## Adjustment of biaxial strain in the (001) plane toward a set volume per atom for TiW (Cmmm)

The target was a volume per atom of 16.058 Å³ for TiW (Cmmm), within 0.030 Å³, reached by varying the biaxial strain in the (001) plane. The calculations used MACE-MPA-0 in MACE. Runs were possible only at -3, -2, -1 and 0 %.

At −1 %, the first run gave 15.903 Å³. The value so far was too low. Since stretching a crystal usually gives it more volume, the next run used 0 %, which gave 16.072 Å³. That met the target of 16.058 Å³ within the tolerance, which closed the search. Interpolating between runs, exactly 16.058 Å³ would have been reached at about −0.08 %.